The volume per atom of LaB6 (Pm-3m) as a function of biaxial strain in the (111) plane

For LaB6 (Pm-3m), we seek the biaxial strain in the (111) plane giving a volume per atom of 9.87 Å³, with a tolerance of 0.02 Å³, from r2SCAN calculations carried out in VASP. Calculations are available only at -3, -2, -1 and 0 %.

We begin at 0 %, which gives 10.23 Å³. It is known that stretching a crystal usually gives it more volume. As the result was too high, the search moved to -2 % and obtained 9.98 Å³. A straight line through the last two runs reaches the target at about -2.9 %. The nearest available setting, -3 %, gives 9.86 Å³. With this, the search for 9.87 Å³ is complete after three runs.